## Screening films with (100) faces that contain sulfur for a given electron affinity

This section looks for an electron affinity of 3.25 eV, within 0.10 eV, among 11 films with (100) faces that contain sulfur. We compute the electron affinity of each candidate separately, with HSE06@PBE in GPAW. Before these calculations, the structures were relaxed with a different method, PBEsol. For each candidate, the band gap is known from earlier work. The table collects these results.

| candidate | crystal structure | film | band gap (eV) |
|---|---|---|---|
| LiGaS2(100) | Pmn2_1 | 5.7 Å | 3.257 |
| BaSeS3(100) | P2_1/m | 21.7 Å | 1.882 |
| Pb2SeS(100) | P4/nmm | 6.4 Å | 0.936 |
| KNa2H3S3(100) | – | 11 Å, K at the surface | 3.897 |
| LaAgSO(100) | P4/nmm | 8.1 Å | 2.278 |
| RbLiS(100) | P4/nmm | 13.1 Å | 3.211 |
| CdHgS2(100) | Pmn2_1 | 6.2 Å | 2.533 |
| GaInS2(100) | Pmn2_1 | 3.8 Å | 1.925 |
| NaBiS2(100) | Fdd2 | 9.9 Å | 1.394 |
| Zr2SO3(100) | – | 10 Å, S at the surface | 2.540 |
| NaHS(100) | – | 11 Å, Na at the surface | 4.101 |

Earlier work on films with (100) faces that contain sulfur shows a trend. A larger band gap mostly comes with a smaller electron affinity. The next candidate is chosen with this in mind.

The first candidate is KNa2H3S3(100). Its electron affinity comes out at 0.90 eV. Too low. The next candidate should have a smaller band gap. GaInS2(100), at 1.925 eV, gives 4.20 eV. The last two results suggest, on a straight line, a band gap of about 2.493 eV. So CdHgS2(100) comes next, with 2.533 eV. It gives 4.02 eV. Too high. The next candidate should have a larger band gap. LiGaS2(100), at 3.257 eV, gives 3.63 eV. The search ended without a match. The results so far and the search rule place the wanted crystal at a band gap between 3.257 eV and 3.897 eV. No untried candidate falls in that range. The closest result was that of LiGaS2(100), at 3.63 eV.